At which pressure does the density of Ga3B2Sb2P3 (R3m) come to 4.855 g/cm³, within 0.020 g/cm³? The following runs with PBE in SIESTA 5.4.2 settle this. Runs are limited to 0, 2, 4 and 8 GPa, and no other setting can be chosen.

At 2 GPa, the first calculation gives 4.749 g/cm³. So far the result is too low, and pressure raises the density. The search therefore moves to 4 GPa, on the side that corrects this, and obtains 4.868 g/cm³. That is close enough to 4.855 g/cm³ to fall within the tolerance, and the search stops after two runs. Exactly 4.855 g/cm³ would correspond to about 3.78 GPa, interpolated between the runs.